Setting the mean nearest-neighbour distance of Mg6ZnO7 (R-3m) through the biaxial strain in the (0001) plane

Which biaxial strain in the (0001) plane brings the mean nearest-neighbour distance of Mg6ZnO7 (R-3m) to 2.1536 Å within 0.0020 Å? PBE runs in VASP 6.6.1 decide it. Choice of setting is restricted to -1.2, 0, +1.2 and +2.4 %.

At 0 % the result is 2.1252 Å. So far the value is too low. It is known that stretching a crystal usually moves its atoms apart, so the next run uses +2.4 % and gives 2.1531 Å. This is within tolerance, and the search ends after two runs.